Our question concerns ScAlN2 (R-3m): what biaxial strain in the (10-10) plane brings its band gap to 0.74 eV, give or take 0.01 eV? To find out, we run PBEsol calculations in Quantum ESPRESSO. For this task, the runs have been set up at -1, -0.5, 0, +0.5 and +1 % and at no other settings.

Our first run is at −0.5 %, and it comes out at 0.67 eV.

This is too low, and from a single run we cannot tell which way to go, so we make a second run at 0 %. It gives 0.70 eV.

The linear estimate based on the last two runs is about +0.67 %. Since +0.5 % is the nearest setting we have, we run there and find 0.72 eV.

Fitting a straight line through the last two runs, we expect the target at about +1.00 %, so the next run is at +1 %, the nearest possible setting. It gives 0.74 eV.

The result is within the accepted tolerance, so we can stop.